# Search for the strain along [001] under uniaxial stress that gives TaW3Se6S2 (Pm) a target uniaxial stress

The question is at which strain along [001] under uniaxial stress the uniaxial stress of TaW3Se6S2 (Pm) reaches −0.6 GPa, within 0.1 GPa. Calculations with PBE+D3(BJ) in VASP answer it. The set of accessible settings is limited to -1.5, -0.75, +0.75 and +1.5 %.

The search starts at −1.5 %. The result is −1.3 GPa. Status: the value is too low. Known relation: more stretching needs more tensile stress. Next setting: −0.75 %. Result: −0.6 GPa. This matches the target of −0.6 GPa closely enough. The search ends.